Finding the biaxial strain in the (010) plane that gives Ba3Ti2SnO9 (Cmmm) a desired band gap

At which biaxial strain in the (010) plane does the band gap of Ba3Ti2SnO9 (Cmmm) come to 2.193 eV, within 0.010 eV? We settle this by calculations with PBEsol in VASP. Calculations are available only at the following settings: -0.75, 0, +0.75 and +1.5 %.

The search opens with a run at 0 %, which gives 2.276 eV. Being above the target, this result calls for a second run to find the trend. At -0.75 % we obtain 2.320 eV. A linear estimate from the last two points puts the target near +1.41 %, so we run at +1.5 %, the closest setting, and obtain 2.173 eV. With the target enclosed by the results at 0 % and +1.5 %, we choose +0.75 % between them and obtain 2.224 eV. No available setting reaches the target of 2.193 eV within the tolerance. The neighbouring settings +0.75 % and +1.5 % give results on either side of the target, but both fall outside it. The closest is +1.5 %, with 2.173 eV. A straight line between the two results would reach the target at about +1.21 %.